**Mn3CdSe4 (P3m1): finding the biaxial strain in the (0001) plane that gives a chosen density**

I looked for the biaxial strain in the (0001) plane at which Mn3CdSe4 (P3m1) has a density of 4.480 g/cm³, allowing 0.005 g/cm³ either way, and used PBE in GPAW 26.7.0 for every run. Runs can be done at 0, +0.8, +1.6 and +2.4 % and at no other setting.

At 0 %, the first run gave 4.581 g/cm³. The value so far is too high. Since stretching a crystal usually lowers its density, I moved to +1.6 %, which gave 4.513 g/cm³. Following a straight line through the last two runs leads to about +2.38 %. The nearest available setting, +2.4 %, gave 4.481 g/cm³. Since this lies within the tolerance, no further runs were needed. The search took three runs in total.